We want to find the share of As replaced by P at which AlAsO4 (I-4) has a band gap of 5.71 eV, within 0.07 eV. The runs are done with PBE in Quantum ESPRESSO. Keep in mind that calculations are available only at 0, 25, 50, 75 and 100 %, so the answer has to be one of these settings.

A first run at 75 % gives 4.85 eV.

Since the result lies below the target and a single run shows no trend, we add a run at 25 %. It gives 4.33 eV.

Moving away from the target tells us to reverse. A run at 100 % yields 5.67 eV.

That is close enough to the target of 5.71 eV, and the search ends after three runs.